The search covers 14 crystals of space group C2/m, looking for a formation energy of −0.51 eV/atom within 0.09 eV/atom, and each candidate is calculated individually with PBEsol in the unnamed plane-wave code. The mean atomic mass is already known for every candidate and is listed below.

| candidate | mean atomic mass (u) |
|---|---|
| Pt5Si3Ge2 | 120.5 |
| Zn2SeS | 60.4 |
| NbAs2 | 80.9 |
| Cd3Se4 | 93.3 |
| Mg3MnO4 | 24.0 |
| Sc6AlN7 | 28.2 |
| ScZn2Al2InO8 | 33.7 |
| HfSe4C | 84.4 |
| HfCoNiSi2 | 70.5 |
| SrCaO4 | 31.9 |
| NbMo3N4 | 54.6 |
| Ta4NbMo | 152.1 |
| Sc4AlGaN6 | 30.0 |
| TaV2CrC4 | 47.9 |

Among crystals of space group C2/m, earlier results indicate that a higher mean atomic mass usually goes with a higher formation energy. That trend is used to guide the search.

Starting with NbMo3N4, the calculation gives −0.75 eV/atom. As the result lies below the target, the search continues with Zn2SeS, where the mean atomic mass is higher at 60.4 u, and obtains −0.48 eV/atom. Since this meets the target value −0.51 eV/atom, the search is finished.